### Finding the pressure that gives AlF3 (R-3c) the right band gap

This search looks for the pressure that brings the band gap of AlF3 (R-3c) to 7.953 eV, to within 0.050 eV, using PBE in GPAW 26.7.0. Runs are available at 0, 2, 4, 6 and 8 GPa and at no other settings.

The first run, at 0 GPa, gives 7.575 eV. Since the opening run was already at an extreme setting and fell short, the search could only move in one direction from there. It turned next to 4 GPa, which yields 8.098 eV. On a linear estimate, the target lies at about 2.9 GPa. The nearest setting that can be used is 2 GPa, and it gives 7.867 eV. In the end no setting hits the mark. The neighbouring settings 2 GPa and 4 GPa give results that bracket the target of 7.953 eV, yet neither falls within the tolerance. The closer of the two is 2 GPa, at 7.867 eV, and a straight line between the two results would reach the target at roughly 2.7 GPa.